# A crystal with the wanted formation energy among crystals of space group Cm that contain sulfur

This report tracks a search among 10 crystals of space group Cm that contain sulfur for a formation energy of -0.30 eV/atom within 0.02 eV/atom, using PBEsol in the unnamed code, one candidate per run.

The mean atomic mass is available for all candidates:

| candidate | mean atomic mass (u) |
|---|---|
| Co3Ni3Sn4TeS3 | 75.1 |
| Hg5Se2S3 | 125.7 |
| Co3Ni3Sn4S4 | 68.3 |
| Mg4Zn2Te3S3 | 58.9 |
| Sn3Pb3Te2SeS3 | 117.3 |
| Cd5Se2S3 | 81.6 |
| La4C4S3O | 59.7 |
| Cu2HgSiTeSeS2 | 78.3 |
| In4Te5S | 112.9 |
| Zn5Se2S3 | 58.1 |

Among crystals of space group Cm that contain sulfur, a higher mean atomic mass has mostly gone with a higher formation energy in earlier results, and the choice follows this.

1. Co3Ni3Sn4TeS3 comes first and gives -0.34 eV/atom.
2. The value falls short, so we choose a higher mean atomic mass. Cu2HgSiTeSeS2, with 78.3 u, gives -0.29 eV/atom.

This crystal is therefore the one looked for. Search complete after two runs.